Finding the pressure that gives PtIr5W6 (Pmm2) the volume per atom we want

Which pressure gives PtIr5W6 (Pmm2) a volume per atom of 14.89 Å³, to within 0.02 Å³? We find out by calculating with r2SCAN in VASP. We can only run calculations at 0, 2.5, 5 and 10 GPa, so those are the settings we have to work with.

Running first at 0 GPa, we get 15.00 Å³. Right now we are too high. Here the physics helps: pressure lowers the volume per atom. That points us to 2.5 GPa, which gives 14.89 Å³. That falls inside the tolerance around the target, and we are done after two runs.